Search over strain along [100] under uniaxial stress for a set density in ThGeSe (I4/mmm)

Calculations with r2SCAN, run in the unnamed code, are used to find the strain along [100] under uniaxial stress at which ThGeSe (I4/mmm) has a density of 8.81 g/cm³ to within 0.01 g/cm³. Calculations are restricted to -2.4, -1.2, 0, +1.2 and +2.4 %, with no values in between.

A first run at 0 % yields 8.76 g/cm³. −1.2 % is chosen next because the value is too low and stretching a crystal usually lowers its density. It gives 8.81 g/cm³. This is within the tolerance, so the search ends.